The task: find the biaxial strain in the (010) plane at which CdSnO3 (C2/m) has a minimum direct gap of 1.96 eV, give or take 0.02 eV. Each trial is an HSE06@PBE calculation run in GPAW. All crystal structures were first relaxed with PBEsol, and the calculations were then done on those structures. Only the settings -1, 0, +1 and +2 % are open to us, so we work with these.

The first run, at +1 %, gives 2.00 eV. Since the result is too high and one point says nothing about the trend, we also try -1 %. This gives 2.09 eV. A linear estimate from the last two runs puts the target at roughly +1.9 %. The nearest setting we can use is +2 %, which gives 1.91 eV. Settings +1 % and +2 % sit next to each other and bracket the target of 1.96 eV, but both results fall outside the tolerance. So there is no setting to report, only the closest one, +1 %, which gives 2.00 eV. Interpolating linearly between the two gives an estimate of about +1.4 %.

The runs described above are summarised below, from first to last.

| strain (%) | minimum direct gap (eV) |
|---|---|
| 1 | 2.00 |
| -1 | 2.09 |
| 2 | 1.91 |